Here the question is which of 9 crystals that contain aluminium reaches a density of 5.6 g/cm³ within 0.1 g/cm³, answered by calculating one candidate at a time with CAM-B3LYP in VASP.

For each candidate, the known mean atomic mass is given in the following table.

| candidate | mean atomic mass (u) |
|---|---|
| AlAgS2 (P3m1) | 49.74 |
| MgZrAlIr (F-43m) | 83.68 |
| AlAuSe2 (I-42d) | 95.47 |
| ZnAlCdAgS4 (I-4) | 55.11 |
| AlCd2AgS4 (I-42m) | 60.99 |
| AlCuSe2 (I-42d) | 62.12 |
| Al2CuAuSe4 (I-4) | 78.80 |
| Al2GaAg3S6 (P31m) | 53.30 |
| Zn2AlAgS4 (I-42m) | 49.23 |

Since, for crystals that contain aluminium, a higher mean atomic mass has mostly been found together with a higher density, this trend served as a guide for the choice. For ZnAlCdAgS4, the first candidate, the result is 4.1 g/cm³. Since the value falls short, a candidate with a higher mean atomic mass comes next. That is Al2CuAuSe4 (78.80 u), which gives 5.6 g/cm³. This matches 5.6 g/cm³ within the tolerance, and the search ends with this crystal.